# Looking through crystals that contain germanium for the target band gap

This search covers 9 crystals that contain germanium. The aim is a band gap of 2.302 eV, within 0.100 eV, calculated with PBEsol in Quantum ESPRESSO 7.5, one crystal after another. The structures come from an earlier relaxation with r2SCAN, a different method from the one used here.

We already have the mean atomic mass of each candidate, listed here:

```
candidate           mean atomic mass (u)
Hf2SiGeO8 (I-4)                     48.8
GeO2 (C222_1)                       34.9
SiGe3O8 (Pmm2)                      31.2
Hf3Ge3N8 (P-6)                      61.8
Si3Ge3SnC (R3m)                     54.1
Si3Ge2Sn3PbC3 (Cm)                  69.1
Zr3GeO8 (Pmmm)                      39.5
ZrPt3Si2Ge2 (Pm)                   109.7
Ti3VSi2Ge2 (Pmmm)                   49.5
```

For crystals that contain germanium, earlier results link a higher mean atomic mass to a smaller band gap in most cases. That guides which candidate comes next.

1. Ti3VSi2Ge2 goes first, with a band gap of 0.000 eV.
2. Too low. We pick SiGe3O8 with a lower mean atomic mass of 31.2 u and obtain 2.360 eV.

This is the crystal we want, and the search ends.